Tuning of Cd3HgSeS3 (Pm) toward a target volume per atom by means of the strain along [001] under uniaxial stress

The question addressed here is which strain along [001] under uniaxial stress yields a volume per atom of 27.31 Å³ for Cd3HgSeS3 (Pm), within 0.02 Å³. It is answered by SevenNet-l3i5 calculations in SevenNet 0.13.0. Only the settings -1.5, 0, +1.5 and +3 % could be sampled in the runs.

At +1.5 %, a value of 27.47 Å³ is obtained.

Because stretching a crystal usually gives it more volume, and the current value is too high, the search was moved to 0 %. There, 27.35 Å³ was obtained.

The previous step went in the right direction but not far enough. The next calculation is therefore performed further on, at -1.5 %, and gives 27.23 Å³.

Between the neighbouring settings -1.5 % and 0 %, the calculated values enclose the target of 27.31 Å³, yet neither is close enough to it. Of the two, 0 % is closer, giving 27.35 Å³. The target is estimated by linear interpolation to be reached near -0.5 %.